Finding the biaxial strain in its plane at which ZrTiPtS6 (single layer) reaches a target band gap

In this exercise, we look for the biaxial strain in its plane at which ZrTiPtS6 (single layer) has a band gap of 1.825 eV, to within 0.010 eV. The calculations use GLLB-SC in GPAW 26.7.0. For the geometry, we used structures that had already been relaxed with r2SCAN. In this exercise, calculations are limited to 0, +0.75, +1.5 and +3 %.

The calculation at +0.75 % comes out at 1.776 eV. The result is too low, but a single run cannot tell us which way to move. A second run at 0 % gives 1.718 eV.

The linear estimate from the last two runs is about +1.38 %. Of the available settings, +1.5 % is nearest. It gives 1.829 eV. We are within the tolerance now, so the search stops here after three runs.